At what share of Hf replaced by Zr does the density of HfN (rock salt) reach 14.1 g/cm³ within 0.3 g/cm³? Runs with PBEsol in the unnamed plane-wave code settle this. Calculations are available only at 0, 25, 50, 75 and 100 %, so the answer must be chosen from these settings.

The first run, at 25 %, gives 12.3 g/cm³. With the value below the target and no slope available from one run, a second run is made at 0 %, giving 14.0 g/cm³. The result is within the tolerance, which ends the search after two runs.